# Finding the pressure at which AlP (wurtzite) reaches a target lattice parameter a

Calculations with PBEsol in VASP are used to find the pressure at which the lattice parameter a of AlP (wurtzite) equals 3.839 Å to within 0.001 Å. Within this work, runs are possible at 0, 0.5, 1 and 1.5 GPa and at no other settings.

With 0 GPa as the first setting, the result is 3.862 Å. It is known that pressure usually shortens the lattice parameters. With the present value too high, the next run therefore uses 0.5 GPa, which yields 3.854 Å. Linear estimation from the last two runs gives about 1.44 GPa. Of the available settings, 1.5 GPa lies nearest, and it yields 3.840 Å. This is within the tolerance, so the search ends here.